Using r2SCAN in the unnamed code, we look for the biaxial strain in the (001) plane that brings the volume per atom of NbO (Pm-3m) to 12.39 Å³, within 0.04 Å³. Keep in mind, though, that runs are possible at -2, -1, 0, +1 and +2 % and nowhere in between.

The first run is at 0 %, and it comes out at 12.51 Å³. What we have so far is too high. Physics helps here: stretching a crystal usually gives it more volume. Following that, the next setting is -1 %, and it gives 12.31 Å³. The target of 12.39 Å³ lies between the results for the neighbouring settings -1 % and 0 %, and since there is nothing available between them and neither result is within the tolerance, no setting meets the target. The closest is -1 %, with 12.31 Å³. A straight line between the two would hit the target at about -0.6 %.